This memo tracks a search on V2ZnO6 (C2/m). The biaxial strain in the (010) plane is varied until the strain normal to the plane is −2.172 % within 0.200 %. All runs use r2SCAN in VASP. The run grid is fixed at -3, -1.5, +1.5 and +3 %. Points between these settings cannot be run.

First run, at −3 %: 2.172 %. It is known that a crystal that is stretched in a plane usually gets thinner across it. The value is too high, so −1.5 % is the next setting. It gives 1.078 %. A straight line through the last two runs reaches the target at about +3.0 %. The nearest available setting is +3 %. It gives −2.301 %. The target was −2.172 %. This result is within the tolerance, so the search stops.